Using UPET 0.3.1 with PET-OMat-S, I determine which of 8 crystals of space group F-43m has an elastic constant C11 of 125.0 GPa, to within 2.0 GPa, by calculating one candidate after another. Known values of the volume per atom, from earlier calculations, for each candidate:

| candidate | volume per atom (Å³) |
|---|---|
| LuScGaAu | 20.84 |
| YNbFe4 | 14.48 |
| InNiCuAg | 15.35 |
| InNiCu2 | 13.77 |
| LaGdCo4 | 15.71 |
| YMgCdAu | 21.81 |
| ZrHfAlCu | 18.41 |
| NaLiZr4O8 | 13.82 |

Among crystals of space group F-43m, a larger volume per atom has mostly gone with a lower elastic constant C11 in earlier results. I let this guide my choice.

I begin with LuScGaAu and obtain an elastic constant C11 of 109.1 GPa.

With the result below the target, I go to a smaller volume per atom and calculate ZrHfAlCu (18.41 Å³). It gives 69.0 GPa.

The result for ZrHfAlCu moved away from the target, against the rule of thumb. The volume per atom is clearly not all that counts. I continue the search. Since the result falls short of the target, I choose InNiCu2, with a smaller volume per atom of 13.77 Å³. It yields 126.1 GPa.

The result is close enough to 125.0 GPa, so this crystal is my answer.